Which thickness of a hydrogen-capped film with (001) faces gives Ge (P4_32_12) the ionisation energy we want

So for Ge (P4_32_12), we're looking for the thickness of a hydrogen-capped film with (001) faces where the ionisation energy comes out at 5.14 eV, within 0.02 eV. The runs are PBE, done in VASP. We can't pick any setting we like. We can run at 3.6, 5.4, 7.2 and 9 Å, and only there.

We start at 7.2 Å. That gives 5.18 eV.

We're above the target. Which way to move? One run can't say. So we try 9 Å, and get 5.13 eV.

That is close enough to 5.14 eV. The search is done after two runs.